Target: a pressure of -1.0 GPa for ZnSe (zinc blende), within 0.2 GPa. Variable: isotropic strain. Method: r2SCAN in the unnamed code. For this search, runs are limited to +0.5, +1, +2, +2.5 and +3 %.

The search starts at +2.5 %, which gives -4.1 GPa. With the result too low, the search turns to the side indicated by physics: compressing the lattice raises the pressure. Accordingly, +1 % is run next and returns -1.8 GPa. A straight line through the two latest results gives about +0.48 %. The nearest setting that can be used is +0.5 %. It gives -0.9 GPa. The result matches -1.0 GPa within the tolerance. The search ends here.